Target: a mean nearest-neighbour distance of 2.6559 Å, within 0.0200 Å. Candidates: 9 crystals of two elements. Method: PET-OMAD-S in UPET 0.3.1, one candidate per run.

We already know the mean atomic mass of all candidates. The table shows it.

```
candidate     structure  mean atomic mass (u)
V3Mo              Fm-3m                 62.19
TiRu          CsCl type                 74.47
Hf7V              P-6m2                162.55
IrRu               C2/m                146.64
Zn2Si      antifluorite                 52.95
Cu3As          P6_3/mmc                 66.39
La5Bi3         P6_3/mcm                165.19
Al3Rh             P-6m2                 45.96
NaW7              P-4m2                163.73
```

The choice follows a trend from earlier results for crystals of two elements: where the mean atomic mass is higher, the mean nearest-neighbour distance is mostly larger. First, Hf7V: the mean nearest-neighbour distance is 2.9720 Å. This is too high, so a crystal with a lower mean atomic mass is next: TiRu, with 74.47 u. It gives 2.6363 Å. This crystal matches the target of 2.6559 Å. No further candidates are needed.